Sought here is the strain along [001] under uniaxial stress that gives La2LuYO6 (Pm) a mean nearest-neighbour distance of 2.2521 Å within 0.0020 Å. The values come from PBE in VASP 6.6.1. Runs are possible only at -3, -2, -1 and 0 %.

At 0 %, the first run gives 2.2868 Å. So far the result is too high. Because stretching a crystal usually moves its atoms apart, the search turns to −2 %. The run there gives 2.2626 Å.

A straight line through the last two runs reaches the target at about −2.9 %. The nearest available setting, −3 %, gives 2.2534 Å. This falls within the tolerance, so the search for 2.2521 Å ends with three runs.

Below, the runs appear in the sequence in which they were carried out.

```
strain (%)  mean nearest-neighbour distance (Å)
0                                        2.2868
−2                                       2.2626
−3                                       2.2534
```